### Which strain along [100] under uniaxial stress gives LaYAl2O6 (Imm2) the uniaxial stress I want

To find the strain along [100] under uniaxial stress at which the uniaxial stress of LaYAl2O6 (Imm2) comes to -3.3 GPa, give or take 0.6 GPa, I did a series of r2SCAN runs in VASP. The only settings available for runs are -1.6, -0.8, +0.8 and +1.6 %.

Starting at -1.6 %, I get -5.9 GPa. The result so far is too low. Since more stretching needs more tensile stress, I moved to +0.8 %, which gives 2.7 GPa. From a linear estimate over the last two runs, the target should be near -0.87 %. The nearest setting I can use is -0.8 %: -2.9 GPa. This lies within the tolerance, which ends the search after three runs.

The table below lists every run from this page in the order they were done.

| strain (%) | uniaxial stress (GPa) |
|---|---|
| -1.6 | -5.9 |
| 0.8 | 2.7 |
| -0.8 | -2.9 |